For LaCuO2 (R-3m), the biaxial strain in the (10-10) plane was sought at which the mean nearest-neighbour distance equalled 1.9717 Å to within 0.0010 Å. The runs used HSE06 in the unnamed code. Calculations could be carried out only at -1.6, -0.8, 0, +0.8 and +1.6 %.

At 0 %, the first run gave 1.9666 Å. The run left the value too low. As stretching a crystal usually moves its atoms apart, the setting was moved to +0.8 %, and the result was 1.9720 Å. This value was accepted as within the tolerance, which ended the search. Between the runs made, the value of exactly 1.9717 Å corresponded to about +0.756 %.